Tuning the electron affinity of TiO2 (rutile) by thickness of a film with (101) faces

Target: an electron affinity of 4.736 eV for TiO2 (rutile), within 0.009 eV. I vary the thickness of a film with (101) faces and calculate with PBE, using CP2K. I have no settings other than 5, 7.5, 10 and 12.5 Å to work with.

Starting point 7.5 Å. Result: 4.674 eV. That is below the target. I cannot yet tell the direction, so I run 5 Å as well. Result: 4.559 eV. The last step moved away from the target. So I try 12.5 Å, on the other side. Result: 4.741 eV. That is within the tolerance, so I stop here.